### Picking one of the crystals that contain aluminium by its band gap

Which of 12 crystals that contain aluminium has a band gap of 6.38 eV, within 0.10 eV? To find out, I calculated the band gap for one candidate at a time. I used RPBE in GPAW 26.7.0. These calculations start from structures that had already been relaxed with r2SCAN. The mean atomic mass does not need to be calculated. The table lists it for every candidate.

| candidate | mean atomic mass (u) |
|---|---|
| TiAlWC (P6_3mc) | 68 |
| AlGaIn2Sb4 (P-4m2) | 102 |
| AlInBiAs (R3m) | 106 |
| TiNbAl2W2C2 (P3m1) | 73 |
| AlCd7 (P4/mmm) | 102 |
| Al3Sb2As (Imm2) | 67 |
| BaAl2PbO6 (P4/mmm) | 49 |
| ScAlO3 (Cm) | 24 |
| Al6As5P (Pm) | 47 |
| Al6Sb5P (Pm) | 67 |
| AlIn3As2P2 (P1) | 73 |
| Al2O3 (R-3c) | 20 |

We use a trend to guide the search. For crystals that contain aluminium, earlier results link a higher mean atomic mass to a smaller band gap in most cases.

I started with AlIn3As2P2. The calculation gives 0.81 eV. The value lies below the target. A crystal with a lower mean atomic mass is therefore next. This is Al2O3, at 20 u. The result is 6.37 eV. The target of 6.38 eV is met within the tolerance. The search over crystals took two runs.